Finding a crystal with a chosen effective hole mass among crystals of two elements

Consider 8 crystals of two elements. Using LDA in Quantum ESPRESSO, we calculate the effective hole mass candidate by candidate until one reaches 1.4 mₑ within 0.1 mₑ. We start from structures that had already been relaxed with r2SCAN+D3(BJ). Earlier calculations give the band gap of each candidate, as listed in the table below.

\begin{tabular}{lrr}
\hline
candidate & structure & band gap (eV) \\
\hline
HSe & P4\_12\_12 & 2.19 \\
GeS2 & P4\_2/nmc & 0.93 \\
YCl3 & C2/m & 4.32 \\
MoSe2 & P6\_3/mmc & 0.80 \\
ScCl3 & R-3 & 3.48 \\
MoS2 & P6\_3/mmc & 0.81 \\
HO & P4\_12\_12 & 4.11 \\
SiS2 & P4\_2/nmc & 1.39 \\
\hline
\end{tabular}

Earlier results for crystals of two elements show that those with a larger band gap mostly have a larger effective hole mass, and we use this to guide the choice among the candidates. Beginning with GeS2, we find 1.0 mₑ. This is too low, so we turn to a crystal with a larger band gap: SiS2, whose band gap is 1.39 eV. It gives 0.9 mₑ. Contrary to our rule of thumb, SiS2 takes us further from the target. Clearly the band gap does not decide everything, and the search goes on. Since the result is too low, we choose ScCl3, whose band gap of 3.48 eV is larger. The calculation gives 1.4 mₑ. This is the crystal we were looking for, and it took three runs to find it.